For La4MgS6O (P6_3mc), the volume per atom should reach 22.361 Å³, within 0.020 Å³. The strain along [0001] under uniaxial stress needed is found with MACE-MPA-0 in MACE. Calculations are available only at 0, +1, +2 and +3 %.

The first result, at +3 %, is 22.704 Å³.

The value so far is too high. Since stretching a crystal usually gives it more volume, the next setting is +2 %, which gives 22.591 Å³.

Through the last two results, a straight line meets the target at about 0.0 %, so the next run is at 0 %. It gives 22.368 Å³.

The search therefore ends, since the result is within the tolerance.